I looked for the biaxial strain in the (001) plane at which GaNi2As (Pmc2_1) has a mean nearest-neighbour distance of 2.3643 Å, within 0.0006 Å. The runs used MACE-MPA-0 in MACE. Keep in mind that the settings are limited to -2, -1, 0, +1 and +2 %.

At 0 %, the result was 2.3672 Å. The value is too high. From physics, stretching a crystal usually moves its atoms apart. So the next run uses -2 %. The result is 2.3626 Å. Drawing a straight line through the last two points gives about -1.3 %. The closest I could run was -1 %, which gave 2.3641 Å. This lies within the tolerance of the target. The search took three runs.